The question is which biaxial strain in the (001) plane gives TiTaC (Imma) a mean nearest-neighbour distance of 2.1116 Å, with a tolerance of 0.0010 Å. Runs with PET-OMAD-S in UPET 0.3.1 settle it. The setting must come from the list 0, +0.75, +1.5 and +2.25 %, as these are the only values at which a run is possible.

We begin at +1.5 % and obtain 2.1081 Å.

The result lies below the target. Since a single run does not show the direction, we try +0.75 % next and obtain 2.1140 Å. Between the neighbouring settings +0.75 % and +1.5 % the result passes the target of 2.1116 Å, but neither of them lands within the tolerance. The nearest result belongs to +0.75 % and equals 2.1140 Å. A straight line through both results meets the target at roughly +1.06 %.